Our question concerns GaBAs2 (R3m): which pressure yields a lattice parameter c of 18.45 Å within 0.03 Å? We proceed by running PBE calculations in Quantum ESPRESSO. Since calculations could be done at 0, 3, 6 and 12 GPa only, the question must be answered among these values.

The first run, at 0 GPa, gives 18.60 Å. With the value too high, the relevant fact is that pressure usually shortens the lattice parameters. Accordingly the next run uses 6 GPa, giving 18.29 Å. From a straight line through the two latest points, the target should lie at roughly 2.9 GPa. A run at 3 GPa, the nearest setting to this, yields 18.43 Å. That is close enough to 18.45 Å, and the search stops after three runs.